The question here is which shear strain between [001] and [110] brings the mean nearest-neighbour distance of KSbSO2 (P4mm) to 2.263 Å within 0.001 Å, and we address it with PBE in CP2K. Runs were possible at 0, +2.25, +4.5 and +6.75 % and at no other settings, which limits the question to these points.

The search opens with a run at 0 %, which gives 2.274 Å. With the first run at a limit of the range and its value too high, the search could move in one direction only. It turned next to +2.25 %, and the result was 2.270 Å. The straight line through the two latest points crosses the target at about +6.2 %, and the nearest available setting, +6.75 %, yields 2.263 Å. This lies within the tolerance, so the search ends here.